Here the goal is a band gap of 1.33 eV for HfGe2SnO8 (Cmm2), within 0.01 eV, and the setting to vary is biaxial strain in the (001) plane. All runs use PBEsol in CP2K. Runs were only possible at 0, +0.75, +1.5 and +2.25 %, so the answer is limited to those points.

First try: 0 %, which gives 1.40 eV.

With the first run at the end of the range already too high, the search could only move one way. Running +1.5 % gave 1.27 eV.

From a linear estimate through the last two runs, the target should be near +0.81 %. The closest available setting, +0.75 %, gives 1.33 eV.

With that, the target is met within tolerance and no further runs are needed.